### Finding the pressure that gives Al4Sb2AsP (Pmm2) a chosen lattice parameter c

Which pressure gives Al4Sb2AsP (Pmm2) a lattice parameter c of 5.787 Å, within 0.010 Å? Runs with PBEsol in VASP 6.6.1 settle it. Runs are possible only at the following settings: 0, 2, 4 and 8 GPa.

The first run, at 0 GPa, gives 5.870 Å. The value so far is too high. Since pressure usually shortens the lattice parameters, the next setting is 4 GPa. It gives 5.760 Å. With the target between 0 GPa and 4 GPa, 2 GPa is tried next. It gives 5.812 Å. No setting meets the target. 2 GPa and 4 GPa are neighbours, and the target lies between their results, but neither is within the tolerance. The closest is 2 GPa, with 5.812 Å. A straight line between the two results reaches 5.787 Å at about 3.0 GPa.